Calculations with rev-vdW-DF2 in VASP 6.6.1 were used to determine the pressure at which PtWSnSe6 (P3m1) attains a volume per atom of 21.7 Å³, within 0.1 Å³. Only the settings 0, 0.5, 1 and 2 GPa are accessible in the present set of runs.

A first calculation at 0 GPa results in 22.9 Å³. At this stage the result was too high. It is known that pressure lowers the volume per atom, so 1 GPa was chosen next, giving 22.3 Å³. The linear estimate from the last two runs is about 2.00 GPa. Choosing the nearest setting, 2 GPa, gives 21.8 Å³. No further settings were tried, as this value falls within the tolerance. The search thus required three runs.